### Screening crystals that contain titanium for a target maximum zone-centre phonon frequency without LO shift

The question was which of 12 crystals that contain titanium had a maximum zone-centre phonon frequency without LO shift of 661 cm⁻¹, within 9 cm⁻¹. The maximum zone-centre phonon frequency without LO shift was calculated for one candidate at a time with PET-OMat-S in UPET 0.3.1.

Below, each candidate is listed with its volume per atom, taken from earlier calculations.

\begin{tabular}{lrr}
\hline
candidate & structure & volume per atom (Å³) \\
\hline
TiBiO3 & cubic perovskite & 12.466 \\
TiO2 & Pa-3 & 9.800 \\
TiNbSi & P-62m & 16.000 \\
Ti2NbNiSi8 & Pmm2 & 14.183 \\
ZrTiMoN3 & P3m1 & 10.585 \\
TiNbAl4 & F222 & 16.686 \\
Ti3Sn & Fm-3m & 18.033 \\
ScTiSi & P4/nmm & 18.165 \\
HfTiMo2Si4 & C2/m & 15.536 \\
TiMoS4 & P-4m2 & 18.018 \\
Ti2TaRuSi4 & Pmmm & 14.674 \\
Zr2Ti2CoPt & C2/m & 17.174 \\
\hline
\end{tabular}

Earlier results for crystals that contain titanium showed that those with a larger volume per atom mostly had a lower maximum zone-centre phonon frequency without LO shift, and this guided the choice of candidates. For the first candidate, Ti3Sn, the result was 243 cm⁻¹. To raise the value, TiO2 was calculated next, its volume per atom being 9.800 Å³ and thus smaller. The result was 656 cm⁻¹. With this result the crystal sought was found, and no further candidates were calculated.